Dependence of the in-plane stress of PtS (P4_2/mmc) on biaxial strain in the (001) plane

The question is at which biaxial strain in the (001) plane the in-plane stress of PtS (P4_2/mmc) reaches −1.3 GPa, within 0.2 GPa. Calculations with PBEsol in Quantum ESPRESSO answer it. Calculations are available only at -1.5, -0.75, +0.75 and +1.5 %, so the answer must be chosen from these settings.

Starting at +0.75 % gives 1.2 GPa.

Because more stretching needs more tensile stress, a value that is too high calls for a move to −1.5 %. That setting gives −2.4 GPa.

A straight line through the last two runs reaches the target near −0.81 %. The nearest available setting, −0.75 %, gives −1.2 GPa.

This meets the target of −1.3 GPa within the tolerance, and no further runs are needed.